## Finding a crystal with a chosen electron affinity among films that contain antimony

The electron affinity of 10 films that contain antimony is to be calculated with r2SCAN in VASP 6.6.1, one candidate at a time, until one meets 4.415 eV within 0.040 eV. The band gap of each candidate is known from earlier calculations and is listed in the following table.

| candidate | crystal structure | film | band gap (eV) |
|---|---|---|---|
| AlIn2SbAs2(100) | Imm2 | 6.5 Å | 0.53 |
| CaCuSb(11-20) | P6_3/mmc | 6.6 Å | 0.72 |
| InB3Sb2P2(11-20) | R3m | 9.3 Å | 0.55 |
| In4CdSb4S(11-20) | R3m | 6.8 Å | 0.68 |
| In3SbAsP(010) | Imm2 | 4.4 Å | 1.26 |
| PbSbS2Br(100) | C2/m | 20.5 Å | 0.90 |
| In3Sb2As(010) | Imm2 | 20.3 Å | 0.40 |
| CaMg2Sb2(10-11) | P-3m1 | 10.6 Å | 1.26 |
| Ge2BiSbTe5(010) | Cm | 6.1 Å | 1.04 |
| Al2Ga3Sb5(100) | Imm2 | 6.5 Å | 0.26 |

Among films that contain antimony, a larger band gap has mostly gone with a smaller electron affinity in earlier results, which helped direct the search.

1. We begin with In3SbAsP(010), which gives 3.705 eV.
2. The result is below the target, so CaCuSb(11-20), with a smaller band gap of 0.72 eV, is calculated next and gives 3.567 eV.
3. The result for CaCuSb(11-20) moved away from the target, against the rule of thumb, so the band gap is not all that counts. The search continues. Since the result lies below the target, we turn to a crystal with a smaller band gap, namely Al2Ga3Sb5(100) (0.26 eV), which yields 4.681 eV.
4. A linear estimate from the last two results places the target near a band gap of 0.37 eV, so we take In3Sb2As(010), the closest remaining candidate at 0.40 eV, which yields 4.389 eV.

That places it within the tolerance, and the search concludes after four runs.